Identification of a crystal with a given work function among films that contain lithium

The aim was to identify, among 14 films that contain lithium, a crystal whose work function equals 3.534 eV to within 0.070 eV. Calculations at the PBEsol level were run with VASP for one candidate at a time. Values of mean nearest-neighbour distance from earlier calculations are collected below for all candidates.

<table>
<tr><th>candidate</th><th>crystal structure</th><th>film</th><th>mean nearest-neighbour distance (Å)</th></tr>
<tr><td>LiMnAs(100)</td><td>P4/nmm</td><td>7.6 Å</td><td>2.3890</td></tr>
<tr><td>LiAgF2(10-10)</td><td>R-3m</td><td>3.4 Å</td><td>1.9089</td></tr>
<tr><td>Li3Ag(0001)</td><td>P6_3/mmc</td><td>7.0 Å</td><td>2.7450</td></tr>
<tr><td>LiMg(110)</td><td>CsCl type</td><td>9.7 Å</td><td>2.9527</td></tr>
<tr><td>LiAl3(111)</td><td>–</td><td>12 Å, Al at the surface</td><td>2.8001</td></tr>
<tr><td>Li5Ag2Pd7(11-20)</td><td>–</td><td>10 Å, Ag at the surface</td><td>2.5508</td></tr>
<tr><td>Li2ZnCd(111)</td><td>–</td><td>8 Å, Zn at the surface</td><td>2.7080</td></tr>
<tr><td>LiPd(110)</td><td>CsCl type</td><td>10.4 Å</td><td>2.5165</td></tr>
<tr><td>Li2TiInO4(001)</td><td>–</td><td>8 Å, In at the surface</td><td>1.9782</td></tr>
<tr><td>LiCoO2(11-20)</td><td>R-3m</td><td>4.2 Å</td><td>1.8681</td></tr>
<tr><td>LiMoC2(11-20)</td><td>R-3m</td><td>6.1 Å</td><td>1.9778</td></tr>
<tr><td>KLi2(001)</td><td>–</td><td>8 Å, Li at the surface</td><td>3.2594</td></tr>
<tr><td>LiRh2As(110)</td><td>Heusler</td><td>4.1 Å</td><td>2.5182</td></tr>
<tr><td>LiAg2(001)</td><td>P2/m</td><td>13.8 Å</td><td>2.7613</td></tr>
</table>

Earlier results for films that contain lithium show that those with a larger mean nearest-neighbour distance mostly have a smaller work function. This is used to guide the choice of candidates.

The first candidate was KLi2(001), for which a work function of 2.758 eV was obtained. Since the last result was too low, a candidate with a smaller mean nearest-neighbour distance was taken. For LiAg2(001) (2.7613 Å), 4.064 eV was obtained. Drawing a straight line through the previous two results pointed to a mean nearest-neighbour distance of about 2.9634 Å. Among those left, LiMg(110) (2.9527 Å) was closest. Its result was 3.575 eV. This crystal is therefore the one that was sought, and the search is ended.